## Finding the pressure that gives SrCaSi (Pnma) the minimum optical phonon frequency I want

The aim is to locate the pressure for which the minimum optical phonon frequency of SrCaSi (Pnma) comes to 79.1 cm⁻¹ within 0.8 cm⁻¹, using r2SCAN in the unnamed code. Keep in mind that the available settings are limited to 0, 2, 4 and 8 GPa.

Starting at 4 GPa, the calculation yields 83.4 cm⁻¹. The value is above the target. With only one run there is no way to know which direction helps, so a second calculation at 8 GPa follows and yields 89.5 cm⁻¹. A linear estimate from the last two results points to roughly 1.2 GPa. Running at 2 GPa, the nearest setting to that, gives 78.7 cm⁻¹. That is within the tolerance of the target, so the search stops here.